**Target estimated Vickers hardness within crystals of space group Pm**

The search covers 11 crystals of space group Pm. Its aim is an estimated Vickers hardness of 11.3 GPa, within 0.4 GPa. Each step is one calculation with PBE in the unnamed code.

Earlier calculations give the mean nearest-neighbour distance of each candidate. The table lists these values.

| candidate | mean nearest-neighbour distance (Å) |
|---|---|
| AlGa2SbAs2 | 2.51 |
| Ga4Sb2AsP | 2.50 |
| AlIn3N4 | 2.04 |
| Si4GeSnN8 | 1.77 |
| Al3SbAs2 | 2.51 |
| Ga3AlN4 | 1.93 |
| AlGaIn2N4 | 1.99 |
| Si7SnC8 | 1.90 |
| AlGaSbAs | 2.56 |
| Al2Ga2SbAs3 | 2.51 |
| AlGa2As2N | 2.18 |

For crystals of space group Pm, the mean nearest-neighbour distance and the estimated Vickers hardness tend to move in opposite directions. A larger mean nearest-neighbour distance usually means a lower estimated Vickers hardness. The search uses this pattern. The search starts with AlGa2As2N. The result is 6.9 GPa. This is below the target. The next candidate should have a smaller mean nearest-neighbour distance. The choice is AlGaIn2N4 (1.99 Å), which gives 11.5 GPa. This is the crystal sought. The search stops after two runs.